For BaSrZrSnO6 (F-43m), we searched for the biaxial strain in the (001) plane at which the band gap equals 5.72 eV to within 0.03 eV, using HSE06@PBE as implemented in GPAW 26.7.0. The geometries entering these calculations come from a prior relaxation with PBEsol. Runs could be performed only at -1.2, 0, +1.2 and +2.4 %.

A first run at 0 % gives 6.12 eV. This lies above the target. To learn in which direction the value changes, a second run was made at +1.2 %, giving 5.91 eV.

Fitting a straight line to the last two points gives an estimate of about +2.3 %. The next run is at the nearest available setting, +2.4 %, and gives 5.71 eV. With this, the target of 5.72 eV is met within the tolerance, and the search is finished after three runs.